Here we ask which of 9 crystals of space group P-3m1 comes within 9.00 GPa of a Young's modulus of 65.66 GPa. Calculations with PBEsol in SIESTA are run for one candidate after another. Earlier calculations provide the mean nearest-neighbour distance of every candidate, as listed here.

| candidate | mean nearest-neighbour distance (Å) |
|---|---|
| SnPb2Se3 | 3.0411 |
| Zr2NbO6 | 2.1663 |
| Cd2SnS3 | 2.7439 |
| NiPdBi2 | 2.7199 |
| Cs3As2Cl9 | 2.6893 |
| SrAg2Se2 | 2.8062 |
| CsKBr2 | 3.3715 |
| Hg2SnS3 | 2.7608 |
| TiMoN2 | 2.1312 |

When choosing among crystals of space group P-3m1, it helps that a larger mean nearest-neighbour distance has mostly gone with a lower Young's modulus in earlier results for such crystals. We let this guide the search.

First up is Cd2SnS3. Its Young's modulus is 86.18 GPa. The result is above the target. We therefore move to a larger mean nearest-neighbour distance and try SrAg2Se2 (2.8062 Å), which gives 51.19 GPa. The result is below the target. We therefore move to a smaller mean nearest-neighbour distance and try Hg2SnS3 (2.7608 Å), which gives 77.98 GPa. Here the search stops. If we follow the rule that guided it and take the results so far into account, the wanted crystal should have a mean nearest-neighbour distance no lower than 2.7608 Å and no higher than 2.8062 Å. No untried candidate lies in that interval. Our closest result was for Hg2SnS3, which gave 77.98 GPa.